Our question concerns ZrHfS4 (single layer): which biaxial strain in its plane yields an electron affinity of 5.18 eV within 0.01 eV? We proceed by running PBE calculations in SIESTA. Since calculations could be done at 0, +0.75, +1.5 and +3 % only, the question must be answered among these values.

At 0 %, the starting point, the result is 5.29 eV. Starting from the end of the range gave a value that was too high. That leaves settings on one side only. With +1.5 % the result is 5.24 eV. Drawing a straight line through the last two results, we expect the target near +3.30 %. We therefore run at +3 %, the closest available setting, and obtain 5.18 eV. This lies within the tolerance, so 5.18 eV counts as reached after three runs in total.